The aim is to find the thickness of a film with (110) faces at which the band gap of ZnO (zinc blende) reaches 1.38 eV, within 0.01 eV. This is determined by calculations with PBE+D4 in CP2K 2026.2. Before these calculations, the structures had been relaxed with PBE. Results may be obtained at 6.5, 8.2, 9.8 and 11.5 Å, but not at intermediate or other settings.

The initial run is made at 11.5 Å and gives 1.09 eV. The value from the first run was too low, and that run already used an extreme setting. So the search can only go one way. 9.8 Å comes next and gives 1.16 eV. The next run continues in the same direction, to 8.2 Å, as the last step did not go far enough. It gives 1.25 eV. The change was in the right direction but insufficient. Continuing to 6.5 Å gives 1.38 eV. This satisfies the tolerance. In total the search comprised four runs.

All calculations described above are summarized below in chronological order.

| thickness (Å) | band gap (eV) |
|---|---|
| 11.5 | 1.09 |
| 9.8 | 1.16 |
| 8.2 | 1.25 |
| 6.5 | 1.38 |